### Finding the biaxial strain in the (010) plane that gives MgZnO2 (Pm) a desired density

This section seeks the biaxial strain in the (010) plane at which MgZnO2 (Pm) attains a density of 4.193 g/cm³, to within 0.005 g/cm³, using rigid-ion Morse as implemented in LAMMPS. Calculations are available only at -1, 0, +1 and +2 %, so the answer can be given only in terms of these settings.

At +1 %, the initial run produces 4.231 g/cm³.

It is established that stretching a crystal usually lowers its density. As the value found up to this point is too high, the search continued at +2 %, where the calculation gave 4.195 g/cm³.

The result is thus within the tolerance, which concludes the search after two runs.